## Which of the crystals of space group P6/mmm comes closest to the target maximum zone-centre phonon frequency without LO shift

We have been working through 12 crystals of space group P6/mmm to find one with a maximum zone-centre phonon frequency without LO shift of 228.1 cm⁻¹, within 20.0 cm⁻¹, by calculating the maximum zone-centre phonon frequency without LO shift of each candidate in turn with PBEsol in VASP 6.6.1. The table below lists the bulk modulus of the candidates, taken from calculations carried out earlier.

| candidate | bulk modulus (GPa) |
|---|---|
| LaZn5 | 83.77 |
| InNi | 118.81 |
| BaPd5 | 122.54 |
| SrGa2Ag3 | 70.98 |
| YHg2 | 76.65 |
| BaGa2 | 41.47 |
| YB2 | 173.01 |
| Al2Mo | 162.49 |
| BaSi2 | 56.82 |
| ZrB2 | 250.67 |
| TaB2 | 319.94 |
| ThCu2 | 106.45 |

The selection was guided by the trend seen earlier for crystals of space group P6/mmm, in which a higher bulk modulus mostly comes with a higher maximum zone-centre phonon frequency without LO shift. The first candidate was SrGa2Ag3, whose maximum zone-centre phonon frequency without LO shift came out as 191.0 cm⁻¹. As that fell short of the target, LaZn5 followed, a crystal with a higher bulk modulus (83.77 GPa), and it gave 219.3 cm⁻¹. The search therefore stopped with this crystal as the one being looked for.